Tuning the mean nearest-neighbour distance of NbMoTe2Se2 (P-6m2) by pressure

To find the pressure that brings the mean nearest-neighbour distance of NbMoTe2Se2 (P-6m2) to 2.6675 Å (within 0.0010 Å), a series of vdW-DF-cx calculations was run in SIESTA. Only the following settings can be checked: 0, 1.5, 3 and 4.5 GPa.

First, at 0 GPa: 2.6891 Å. Current result: too high. It is known that pressure usually brings the atoms closer together. That points to 1.5 GPa, which gives 2.6813 Å. From the last two points, a linear estimate places the target at about 4.2 GPa. The run at 4.5 GPa, the closest setting, returns 2.6681 Å. Since this is within tolerance, the search ends after three runs.

Run log, in chronological order:

| pressure (GPa) | mean nearest-neighbour distance (Å) |
|---|---|
| 0 | 2.6891 |
| 1.5 | 2.6813 |
| 4.5 | 2.6681 |